Finding the biaxial strain in the (001) plane that gives Zr3Hf3SiC2N3 (Cm) a chosen mean nearest-neighbour distance

We want to know the biaxial strain in the (001) plane at which Zr3Hf3SiC2N3 (Cm) has a mean nearest-neighbour distance of 2.246 Å, to within 0.001 Å. The runs below were done with PBEsol in VASP 6.6.1. Results can be looked up for the settings -0.8, 0, +0.8 and +1.6 %, but not for any intermediate setting.

The first run, at -0.8 %, gives 2.242 Å. We know that stretching a crystal usually moves its atoms apart. With the value too low, the next run uses 0 % and gives 2.246 Å. With this result the target of 2.246 Å is met, and the search ends.